Finding the biaxial strain in the (001) plane that gives ScAlO3 (C2/m) the strain normal to the plane we want

For ScAlO3 (C2/m), we look for the biaxial strain in the (001) plane that brings the strain normal to the plane to -0.46 %, within 0.10 %. Each run uses PBEsol in VASP 6.6.1. We can only run calculations at -1.6, -0.8, +0.8 and +1.6 %, so those are the settings we have to work with.

We start at -0.8 % and get 0.50 %.

Right now we are too high. Here the physics helps: a crystal that is stretched in a plane usually gets thinner across it. That points us to +0.8 %, which gives -0.47 %.

We now hit -0.46 % within the tolerance, which finishes the search after two runs.

We can interpolate between the runs to find where exactly -0.46 % falls: at about +0.784 %.